# Search among films that contain antimony for a target electron affinity

To identify which of 8 films that contain antimony reaches an electron affinity of 3.9 eV, within 0.1 eV, the candidates are calculated in turn with LDA in CP2K. Relaxation of the structures had been carried out beforehand with PBE.

The band gap of each candidate is known from earlier calculations and is listed below.

| candidate | crystal structure | film | band gap (eV) |
|---|---|---|---|
| Al2SbP(11-20) | R3m | 4.1 Å | 1.85 |
| K2Pb2SbP(11-20) | P3m1 | 4.4 Å | 0.78 |
| Al2GaIn2Sb5(100) | Imm2 | 6.8 Å | 0.27 |
| InSb(110) | zinc blende | 7.0 Å | 0.28 |
| GaIn3Sb4(010) | Cm | 9.3 Å | 0.60 |
| Al2Ga3Sb5(11-20) | R3m | 8.8 Å | 0.69 |
| AlGaInBSb4(010) | Cm | 4.3 Å | 1.10 |
| Al2Ga3Sb3As2(11-20) | R3m | 8.5 Å | 0.83 |

Earlier results for films that contain antimony indicate that a larger band gap mostly comes with a smaller electron affinity, and the candidates are chosen with this in mind.

For AlGaInBSb4(010), taken first, the electron affinity is found to be 4.1 eV. As the value is too high, Al2SbP(11-20) is calculated next, its band gap being larger at 1.85 eV. The result is 3.9 eV. The target of 3.9 eV is met by Al2SbP(11-20), with 3.9 eV, after two runs.